## Search among crystals that contain cadmium for a crystal with the wanted Debye temperature

This search looks for a crystal with a Debye temperature of 194 K, within 9 K, among 11 crystals that contain cadmium. Each candidate in turn gets a PBE calculation in the unnamed code.

Below, each candidate appears with its known mean atomic mass.

| candidate | mean atomic mass (u) |
|---|---|
| CdPb2TeSe2 (Immm) | 135.39 |
| SrCd3O4 (Pm-3m) | 61.11 |
| Mg2Zn3CdO6 (P31m) | 37.76 |
| CdPb4Te2Se3 (Cm) | 143.33 |
| ZnBe2Cd3Se5S (P3m1) | 70.63 |
| CdHgS2 (Pmn2_1) | 94.28 |
| Cd2AgCCl (Imma) | 76.03 |
| Cd3TeS2 (I-4m2) | 88.16 |
| HfCd2SnO6 (R3) | 61.80 |
| ZnCdSe2 (R3m) | 83.93 |
| ZnCd2Se2S (I-4m2) | 80.03 |

Earlier results for crystals that contain cadmium show that those with a higher mean atomic mass mostly have a lower Debye temperature. This guides the choice of the next candidate.

We start with CdPb4Te2Se3, which gives 141 K. To bring the result up toward the target, we choose a lower mean atomic mass: CdPb2TeSe2 with 135.39 u, giving 169 K. Since the value is too low, the next choice is CdHgS2, with a lower mean atomic mass of 94.28 u. The calculation returns 187 K. This meets the target of 194 K, and the search stops after three runs.